Calculations with r2SCAN, run in VASP, are used here to find the strain along [010] under uniaxial stress that brings the volume per atom of Ti2VMoN2 (Imm2) to 11.97 Å³ within 0.01 Å³. Not every setting is open to calculation. Runs can be carried out at -1, 0, +1 and +2 % only.

Starting at 0 %, the calculation gives 11.92 Å³.

It is well established that stretching a crystal usually gives it more volume. Given that the current value is too low, +2 % is the natural next choice, and it yields 12.02 Å³.

Drawing a straight line through the last two results points to roughly +1.0 %. The closest setting on offer, +1 %, yields 11.97 Å³.

This lands close enough to the target of 11.97 Å³, and the search stops there.